# Dependence of the Fermi velocity of TaVC2 (R-3m) on biaxial strain in the (10-10) plane

At what biaxial strain in the (10-10) plane does the Fermi velocity of TaVC2 (R-3m) reach 4.680 ×10⁵ m/s within 0.020 ×10⁵ m/s? Runs with PBE in CP2K settle this. Calculations are available only at 0, +1, +2 and +3 %, so the answer must be chosen from these settings.

Starting at +3 % gives 4.468 ×10⁵ m/s. The value from the first run, made at a limiting setting, falls below the target. The search therefore continues on the only side left, where +2 % gives 4.579 ×10⁵ m/s. From a linear estimate based on the last two runs, the target should lie near +1.1 %. The run at +1 %, the nearest available setting, gives 4.687 ×10⁵ m/s. The result is within the tolerance, which ends the search after three runs.